Choice of share of Pb replaced by Sn for a target lattice parameter a in Pb2TeSe (P4/mmm)

We look for the share of Pb replaced by Sn at which Pb2TeSe (P4/mmm) has a lattice parameter a of 4.454 Å, within 0.006 Å. The runs use PBE in VASP. Runs can be carried out at 0, 25, 50, 75 and 100 % and at no other setting.

A first calculation at 0 % returns 4.536 Å.

The first run lies at a limit of the range, and its result is too high. Only one direction is left. The run at 50 % gives 4.493 Å.

Fitting a straight line to the last two runs gives roughly 95 %. The closest setting is 100 %, where the value is 4.419 Å.

A straight line through the last two runs reaches the target at about 76 %. The nearest available setting is 75 %, which gives 4.458 Å.

The result lies within the tolerance, and the search stops here, after four runs.

All runs are summarised below, in the order of execution.

```
share replaced (%)  a (Å)
0                   4.536
50                  4.493
100                 4.419
75                  4.458
```